At which biaxial strain in the (010) plane does the band gap of Al4Ga3As5P2 (Cm) reach 1.25 eV, within 0.03 eV? Calculations with LDA in GPAW answer this. Structure relaxation was done with PBEsol prior to the calculations listed here. The data set covers -3, -2, -1 and 0 % and no other settings.

Run 1 is at 0 %. The result is 1.33 eV. At the end setting of the first run, the value was too high. So the search can only move one way. -2 % comes next, with a result of 1.05 eV. A linear estimate from the last two runs gives about -0.6 %. We run at the nearest setting, -1 %, and get 1.24 eV. That is within the tolerance. In total the search took three runs.